The search covers 10 films that contain germanium, of which one with a work function of 4.14 eV, to within 0.03 eV, is required. Each candidate is calculated individually with PBEsol in Quantum ESPRESSO 7.5.

The candidates, together with their mean nearest-neighbour distances from earlier calculations, are listed below.

```
candidate        crystal structure                    film  mean nearest-neighbour distance (Å)
WMoSi2Ge2(100)                C2/m                   8.0 Å                                2.575
HfTiCu2Ge2(100)               I4mm                   3.7 Å                                2.521
TiPdGe(10-10)                P-62m                  18.9 Å                                2.538
SrFePdGe2(100)               I-4m2                   8.5 Å                                2.542
TaSiGe(001)                      –  8 Å, Ge at the surface                                2.653
Si2GeC(11-20)                 P3m1                   5.1 Å                                1.988
ZrPtGe2(100)                Pmn2_1                   6.1 Å                                2.629
Hf2Ge(101)                  I4/mcm                  10.2 Å                                2.737
NiGe(010)                     Pnma                   6.9 Å                                2.321
Mo2Si3Ge(010)                 Amm2                   4.6 Å                                2.516
```

Among films that contain germanium, a larger mean nearest-neighbour distance has in earlier results mostly gone together with a smaller work function. The search draws on this tendency.

For HfTiCu2Ge2(100), the first candidate, the calculation yields 4.22 eV. Since the value exceeds the target, the next candidate should have a larger mean nearest-neighbour distance. The choice falls on WMoSi2Ge2(100) (2.575 Å), which gives 4.51 eV. Contrary to the rule of thumb, the calculation for WMoSi2Ge2(100) moves the result away from the target, so factors other than the mean nearest-neighbour distance must play a part. The search continues. To lower the result, the search moves to a larger mean nearest-neighbour distance, selecting Hf2Ge(101) (2.737 Å). The value obtained is 3.62 eV. Drawing a straight line through the two most recent results, the target corresponds to a mean nearest-neighbour distance of approximately 2.642 Å. The closest remaining candidate is TaSiGe(001), at 2.653 Å, which gives 4.15 eV. The result matches the target of 4.14 eV, so this crystal is the one sought.